**Determination of the pressure that gave ScRu (CsCl type) the wanted volume per atom**

The task was to find the pressure at which the volume per atom of ScRu (CsCl type) reached 15.194 Å³, within 0.070 Å³. This was determined with TPSS calculations in VASP 6.6.1. The available runs covered 0, 4, 8, 12 and 16 GPa, and nothing in between or beyond.

The starting point was 0 GPa. The result was 16.253 Å³. Because pressure lowers the volume per atom, and because the value so far was too high, the search continued with 8 GPa. This run gave 15.501 Å³. A straight line through the last two runs reached the target at about 11.3 GPa. The nearest available setting was 12 GPa, which gave 15.184 Å³. The tolerance was met, and the search ended here.